Determination of the biaxial strain in the (10-10) plane at which In2Cu2Au (P3m1) attains a specified volume per atom

The aim is a volume per atom of 17.69 Å³ (tolerance 0.03 Å³) for In2Cu2Au (P3m1), to be reached by adjusting the biaxial strain in the (10-10) plane. All runs are carried out with UPET 0.3.1 at the PET-OMAD-S level. Calculations are available only at the settings -2, -1, 0, +1 and +2 %.

The search is begun at 0 %, where 17.52 Å³ is found. A value that is too low has been obtained up to this point. Given that stretching a crystal usually gives it more volume, the next run is made at +1 %. The result is 17.69 Å³. Agreement with the target within the tolerance is reached, and the search is closed, two runs having been made.